Matching a required band gap within crystals of space group P2_1/c

Out of 10 crystals of space group P2_1/c, I want one whose band gap comes to 2.113 eV within 0.200 eV. The calculations use HSE06@PBE in GPAW, and I do them for one candidate at a time. The crystal structures were relaxed beforehand with PBEsol. The mean atomic mass is already known for every candidate and is listed below.

| candidate | mean atomic mass (u) |
|---|---|
| OsP4 | 63 |
| Y2Si2O7 | 31 |
| YNbO4 | 41 |
| BaLa2ZrO6 | 60 |
| NbSbO4 | 46 |
| HfSnO4 | 60 |
| SrLa2ZrO6 | 55 |
| RbTlBr4 | 102 |
| LiSe2C | 44 |
| CaLa2ZrO6 | 51 |

Earlier results for crystals of space group P2_1/c show that those with a higher mean atomic mass mostly have a smaller band gap. This relation guides the choice among the candidates.

1. I began with LiSe2C. Its band gap comes out as 1.288 eV.
2. That is too low, so the next candidate should have a lower mean atomic mass. I chose Y2Si2O7, whose mean atomic mass is 31 u. It gives 6.825 eV.
3. The straight line through the last two results meets the target near a mean atomic mass of 42 u, so I ran YNbO4, whose mean atomic mass of 41 u is the closest left. It gives 4.122 eV.

After three runs, I have no candidate to propose. The results and the rule I followed point to a mean atomic mass between 41 u and 44 u for the wanted crystal, yet every untried candidate lies outside that range. Of the crystals computed, LiSe2C came closest, with 1.288 eV.